Tuning the volume per atom of ZrTa3WC5 (Cm) by biaxial strain in the (010) plane

Target: a volume per atom of 11.45 Å³ ± 0.02 Å³ for ZrTa3WC5 (Cm). Parameter varied: biaxial strain in the (010) plane. Method: MACE-MPA-0, MACE. Only the settings -0.75, 0, +0.75 and +1.5 % are available for the calculations.

An initial run at -0.75 % returns 11.25 Å³. At this stage the result is too low, and stretching a crystal usually gives it more volume. Setting 0 % is therefore run next. It gives 11.35 Å³. A straight line through the last two runs reaches the target at about +0.75 %. The nearest available setting is +0.75 %, which gives 11.46 Å³. That lies within the tolerance, and no further runs are needed.